We search 14 crystals that contain sulfur for an effective hole mass of 0.171 mₑ, with a tolerance of 0.040 mₑ, calculating one candidate at a time with PBEsol in VASP 6.6.1. The table below lists the band gap of every candidate, taken from earlier calculations.

| candidate | structure | band gap (eV) |
|---|---|---|
| LaYS3 | P3m1 | 2.0 |
| AlGaIn2SeS3 | Pm | 1.1 |
| Li2S3 | Cmc2_1 | 1.4 |
| Mg2ZnCdS3O | Pm | 1.2 |
| ZnPbS2 | P6_3mc | 0.6 |
| Mg2Ag2CS | P4mm | 0.4 |
| Mg2AlAgS4 | I-42m | 2.3 |
| Mg2Zn3Se4S | R3m | 1.6 |
| Li2CuPS4 | I-4 | 2.1 |
| MgZn3Hg2S6 | Cm | 0.9 |
| Cd6TeSe3S2 | Pm | 0.3 |
| Mg2Cd2HgS5 | R3m | 0.9 |
| CdPb3Se3S | R3m | 0.3 |
| Pb5Te4S | C2/m | 0.5 |

Among crystals that contain sulfur, a larger band gap has mostly gone with a larger effective hole mass in earlier results. This helps us decide which candidate to try.

1. We start with Mg2Ag2CS. Its effective hole mass is calculated to be 0.270 mₑ.
2. Since the value is too high, we try Cd6TeSe3S2, whose band gap is smaller at 0.3 eV. The result is 0.164 mₑ.

This crystal meets the requirement, so no further candidates need to be checked.